Target: an ionisation energy of 4.273 eV, within 0.100 eV, among 11 films with (0001) faces that contain oxygen. Each candidate is calculated separately with PBEsol in Quantum ESPRESSO 7.5.

The table lists the mean nearest-neighbour distance of each candidate, known from previous calculations.

| candidate | crystal structure | film | mean nearest-neighbour distance (Å) |
|---|---|---|---|
| Ti3Zn2O8(0001) | R-3m | 14.1 Å | 1.9316 |
| In2O3(0001) | R-3c | 7.2 Å | 2.0671 |
| Y2O3(0001) | R-3c | 7.5 Å | 2.1450 |
| La2O3(0001) | P-3m1 | 18.1 Å | 2.4161 |
| SiO2(0001) | P3_121 | 9.1 Å | 1.5933 |
| CdSnO3(0001) | R-3 | 10.0 Å | 2.0846 |
| Li2MnO2(0001) | P-3m1 | 10.5 Å | 1.9934 |
| InCu3O2(0001) | R-3m | 13.1 Å | 1.9299 |
| CaSnO3(0001) | R-3 | 10.2 Å | 2.1016 |
| ZnSnO3(0001) | R-3 | 4.7 Å | 1.9278 |
| Bi2O3(0001) | R-3c | 6.9 Å | 2.1764 |

Among films with (0001) faces that contain oxygen, a larger mean nearest-neighbour distance has mostly gone with a lower ionisation energy in earlier results, so the search uses that as a guide.

Starting with Ti3Zn2O8(0001), the calculated ionisation energy is 6.607 eV. Too high. Going to a larger mean nearest-neighbour distance, I picked Bi2O3(0001) (2.1764 Å), which gives 4.046 eV. The last two results, joined by a straight line, point to a mean nearest-neighbour distance of about 2.1547 Å. Among the candidates left, Y2O3(0001) is nearest, with 2.1450 Å, and gives 4.239 eV. That is the one. Finished after three runs.